## The mean nearest-neighbour distance of FeCo2NiB2 (Cm) as a function of shear strain between [010] and [100]

We seek the shear strain between [010] and [100] that brings the mean nearest-neighbour distance of FeCo2NiB2 (Cm) to 2.0904 Å. The tolerance is 0.0009 Å. Calculations use PBEsol in the unnamed plane-wave code. Calculations are available only at 0, +1.2, +2.4 and +3.6 %.

A first run at 0 % yields 2.1008 Å.

The search began at an end of the available settings. That result exceeds the target. The next candidate is +2.4 %, on the only side left. It yields 2.0909 Å. The tolerance is met, and the search ends here.